Searching crystals of space group P4/nmm that contain barium for a set volume per atom

The task was to find, among 8 crystals of space group P4/nmm that contain barium, one whose volume per atom was 64.8 Å³ within 2.0 Å³. Candidates were calculated one at a time with PBE in VASP 6.6.1. The known mean atomic mass of all candidates is given below.

| candidate | mean atomic mass (u) |
|---|---|
| Ba2Be | 95 |
| BaS | 85 |
| BaZnSbF | 86 |
| BaLiMnF | 55 |
| CsBa | 135 |
| BaMgPF | 53 |
| BaSnF4 | 55 |
| Ba | 137 |

The choice was guided by earlier results for crystals of space group P4/nmm that contain barium: a higher mean atomic mass mostly went with a larger volume per atom.

The volume per atom of BaS, the first candidate, was 29.0 Å³. This was too low, so the next candidate had a higher mean atomic mass: Ba, at 137 u. It gave 64.1 Å³. It met the target of 64.8 Å³, so no further crystals were examined.